Among 9 crystals of three elements, which one has a formation energy of −0.224 eV/atom, within 0.040 eV/atom? Calculations with PW91 in Quantum ESPRESSO 7.5 check one candidate at a time.

Earlier calculations give the mean nearest-neighbour distance of each candidate. The table lists them.

```
candidate              mean nearest-neighbour distance (Å)
Ti4C3N (Pm-3m)                                       2.154
MgAuSn (half-Heusler)                                2.819
ZrTiC2 (P4/mmm)                                      2.265
ZnAg2Ge (Heusler)                                    2.837
TiMoSi2 (Pmmm)                                       2.567
HfNb2N3 (P-3m1)                                      2.227
HfMoN (P3m1)                                         2.167
Hf4C3N (Pm-3m)                                       2.312
Mo2Si3Ge (Amm2)                                      2.617
```

The rule for crystals of three elements is simple. A larger mean nearest-neighbour distance mostly comes with a higher formation energy. So mean nearest-neighbour distance guides the search. HfNb2N3 is calculated first. Its formation energy is −1.284 eV/atom. The result is below the target. We pick a crystal with a larger mean nearest-neighbour distance. This is MgAuSn, at 2.819 Å. It gives −0.466 eV/atom. The value is too low. A larger mean nearest-neighbour distance should help, so we try ZnAg2Ge (2.837 Å). It gives 0.146 eV/atom. Step back over the results. The rule and the values so far bound the mean nearest-neighbour distance from 2.819 Å to 2.837 Å. No untried candidate fits inside these bounds. Best value reached: −0.466 eV/atom, for MgAuSn. Runs made in total: three runs.